At which strain along [010] under uniaxial stress does the transverse strain of Na3MnPCO7 (P2_1/m) reach -0.29 %, within 0.03 %? Calculations with PBEsol in GPAW 26.7.0 answer this. The available settings are limited to -1.6, -0.8, +0.8 and +1.6 %.

The search begins at -1.6 %, which gives 0.39 %. So far the value is too high. It is known that a crystal that is stretched in one direction usually shrinks across it. This points to +0.8 % as the next setting. The result is -0.19 %. That moved toward the target but stopped short. A run further on, at +1.6 %, gives -0.36 %. The target -0.29 % is bracketed by two neighbouring settings, +0.8 % and +1.6 %. Both results lie outside the tolerance. So no setting is found. The closest is +1.6 %, which gives -0.36 %. Linear interpolation suggests about +1.27 %.